### Finding the biaxial strain in the (11-20) plane that gives InBSbN (P3m1) a set density

VASP 6.6.1 calculations with PBEsol guide the search. The target is a density of 6.20 g/cm³ for InBSbN (P3m1), within 0.01 g/cm³. We vary the biaxial strain in the (11-20) plane. Only a fixed set of settings is available: -0.75, 0, +0.75 and +1.5 %.

At -0.75 % the calculation gives 6.40 g/cm³. Physics points the way here: stretching a crystal usually lowers its density. With the value too high, we pick 0 %. The result is 6.33 g/cm³. We draw a straight line through the last two results. It hits the target near +1.39 %. We run at +1.5 %, the closest setting, and get 6.20 g/cm³. This meets the target of 6.20 g/cm³. The search ends.

Each run from the steps above has one row in the table. The rows follow the order of the runs.

```
strain (%)  density (g/cm³)
-0.75                  6.40
0                      6.33
1.5                    6.20
```